This section determines the pressure at which ScAgC2 (P4/nmm) has a volume per atom of 12.661 Å³, within 0.030 Å³, using PET-MAD-S 1.6 in UPET 0.3.1. Runs are restricted to 0, 2, 4 and 6 GPa, and no intermediate settings can be computed.

With the first setting, 6 GPa, the value is 12.333 Å³. It is known that pressure lowers the volume per atom. As the current value is too low, the next setting is 4 GPa, and it gives 12.493 Å³. The last two runs, joined by a straight line, point to about 1.9 GPa. Taking the nearest setting, 2 GPa, gives 12.668 Å³. This lies within the tolerance, and the search ends here.